The question is which of 14 crystals of three elements has an effective hole mass of 0.202 mₑ, within 0.020 mₑ. I answer it by calculating the candidates one after another with PBEsol+D3 in GPAW 26.7.0. I start from earlier calculations, which give the minimum direct gap for every candidate:

| candidate | minimum direct gap (eV) |
|---|---|
| Ga3InSe4 (P3m1) | 0.5 |
| CsNa2Sb (Heusler) | 0.9 |
| Al3SbAs2 (P3m1) | 0.8 |
| CsNa2P (Heusler) | 1.1 |
| Al2CdS4 (spinel) | 2.5 |
| Ga2PBr (R3m) | 1.3 |
| Ga2SeS (P6_3mc) | 1.1 |
| CdZnS2 (P3m1) | 1.4 |
| Ga3AlAs4 (P3m1) | 0.7 |
| CsSrCl3 (cubic perovskite) | 5.2 |
| CsNa2As (Heusler) | 0.7 |
| ZnAl2S4 (spinel) | 2.4 |
| GaInS2 (P-3m1) | 1.0 |
| LiGaS2 (R3m) | 1.6 |

For crystals of three elements, the effective hole mass is mostly larger where the minimum direct gap is larger, according to earlier results. This guided my choice. Starting with ZnAl2S4, I get 0.585 mₑ for the effective hole mass. The value is above the target. I therefore chose CdZnS2, with its smaller minimum direct gap of 1.4 eV, and got 0.394 mₑ. Since the result is too high, I moved to CsNa2Sb, whose minimum direct gap is smaller at 0.9 eV. The result is 0.214 mₑ. With this result, I have found the crystal I was looking for, after three runs.